Target band gap among crystals that contain aluminium

Among 9 crystals that contain aluminium, a crystal with a band gap of 0.349 eV, within 0.060 eV, is sought. Each candidate is calculated in turn with PBEsol using GPAW. Structural relaxation preceded these calculations and was carried out with HSE06. For every candidate, the mean atomic mass is known in advance, as listed here.

```
candidate          mean atomic mass (u)
Al3GaP4 (Amm2)                    34.32
AlInSbAs (P3m1)                   84.62
AlGaCu2O4 (P2/m)                  35.97
Al3InP4 (Amm2)                    39.96
Al4GaAsP4 (Cm)                    37.65
AlCuTe2 (P-4m2)                   86.43
AlCuTe2 (Pmn2_1)                  86.43
Al2Ga3As5 (Imm2)                  63.77
NbAlO4 (P2_12_12)                 30.65
```

Earlier results for crystals that contain aluminium show that a higher mean atomic mass mostly comes with a smaller band gap. This trend guides the choice of candidates.

First, AlGaCu2O4 is calculated. Its band gap is 1.406 eV.

Since the value exceeds the target, a crystal with a higher mean atomic mass is chosen next. This is Al2Ga3As5, at 63.77 u, which gives 0.967 eV.

The result is too high. The next candidate, AlInSbAs, has a higher mean atomic mass (84.62 u) and gives 0.000 eV.

The search ends without a match. From the results so far and the rule that guided the search, the wanted crystal should have a mean atomic mass between 63.77 u and 84.62 u, but none of the untried candidates lies in that interval. The closest result was that of AlInSbAs, at 0.000 eV.